Using SIESTA 5.4.2 with revPBE, I looked for the biaxial strain in the (001) plane at which the volume per atom of MgZnF4 (Cmmm) came to 12.20 Å³, allowing a deviation of 0.03 Å³. Runs were possible at -2, -1, 0, +1 and +2 % and at no other settings.

Starting at 0 %, I got 12.41 Å³.

The result so far was too high, and stretching a crystal usually gives it more volume. That pointed to −1 % as the next setting, which gave 12.27 Å³.

The step was in the right direction but too small. Going further to −2 % gave 12.11 Å³.

In the end there was no suitable setting. The target of 12.20 Å³ fell between the results of −2 % and −1 %, adjacent settings whose values both lay outside the tolerance. The nearer one was −1 %, with 12.27 Å³, and a linear estimate placed the target near −1.4 %.